# Locating a wanted effective hole mass among crystals of three elements

The search covers 13 crystals of three elements and seeks an effective hole mass of 2.31 mₑ, within 0.10 mₑ, using LDA in CP2K for one candidate after another.

The table below lists the minimum direct gap for each candidate, taken from earlier calculations.

<table>
<tr><th>candidate</th><th>minimum direct gap (eV)</th></tr>
<tr><td>PbTiO3 (Amm2)</td><td>2.209</td></tr>
<tr><td>Mg3ZnSe4 (Cm)</td><td>1.877</td></tr>
<tr><td>Al8As5P3 (Amm2)</td><td>1.387</td></tr>
<tr><td>Na4PbO3 (Cc)</td><td>2.286</td></tr>
<tr><td>Sc4InN5 (R-3m)</td><td>1.292</td></tr>
<tr><td>Ga4As3P (Pc)</td><td>0.715</td></tr>
<tr><td>SnC3O8 (C2)</td><td>3.148</td></tr>
<tr><td>NaAlO2 (P6_3/mmc)</td><td>1.835</td></tr>
<tr><td>AlB5N6 (P-62m)</td><td>3.720</td></tr>
<tr><td>Al5As2P3 (I-4m2)</td><td>1.540</td></tr>
<tr><td>Sc5InN6 (C2/m)</td><td>1.428</td></tr>
<tr><td>Sc4N3F3 (C2)</td><td>2.026</td></tr>
<tr><td>Ga3InS4 (P3m1)</td><td>1.187</td></tr>
</table>

Among crystals of three elements, a larger minimum direct gap mostly goes with a larger effective hole mass, according to earlier results. The search uses this to choose candidates. Starting with NaAlO2, the search obtains 1.04 mₑ. Too low. A candidate with a larger minimum direct gap follows, namely SnC3O8 at 3.148 eV, and yields 2.97 mₑ. The value is too high, so Na4PbO3, with a smaller minimum direct gap of 2.286 eV, comes next and gives 3.70 mₑ. Against the rule of thumb, Na4PbO3 lands further from the target. The minimum direct gap is not all that counts. Since the value lies above the target, the search picks Sc4N3F3, whose minimum direct gap of 2.026 eV is smaller. It gives 2.30 mₑ. The crystal therefore fits the target, which ends the search.